Which of 9 crystals of space group I-4 has an effective electron mass of 0.278 mₑ, within 0.020 mₑ? Candidates are calculated one at a time with PBEsol in VASP.

The table below gives the minimum direct gap of each candidate. All values come from earlier calculations.

```
candidate,minimum direct gap (eV)
ZnAu2SiS4,0.6
GeCO4,5.2
CaIn2Te4,1.3
Al2CdS4,2.9
ScHf2TaO8,4.0
ZnAg2SiS4,1.7
ZnCu2SiS4,1.6
MgCu2SnS4,0.3
LiZnPO4,5.1
```

For crystals of space group I-4, earlier results link the minimum direct gap to the effective electron mass. Those with a larger minimum direct gap mostly have a larger effective electron mass. The search makes use of this trend.

Starting with ZnAg2SiS4, the result is 0.192 mₑ.

The result is below the target. A larger minimum direct gap is chosen next: Al2CdS4, with 2.9 eV, which gives 0.265 mₑ.

This crystal meets the target within the tolerance. The search is complete.